## Required pressure for a given mean nearest-neighbour distance of Ga4Bi2SbP (I-42m)

I need the pressure at which Ga4Bi2SbP (I-42m) has a mean nearest-neighbour distance of 2.509 Å, with a tolerance of 0.002 Å. To find it I ran PBE+D3 calculations in GPAW at several settings. My runs are limited to 0, 0.5, 1, 1.5 and 2 GPa.

The first run, at 0 GPa, gives 2.540 Å. Status: the value is too high. From physics, pressure usually brings the atoms closer together. I therefore ran 0.5 GPa next, which returned 2.532 Å. A linear estimate from the last two points puts the target near 1.94 GPa. I ran the closest setting, 2 GPa, and got 2.509 Å. This meets the target: at 2 GPa the result is 2.509 Å. The search took three runs.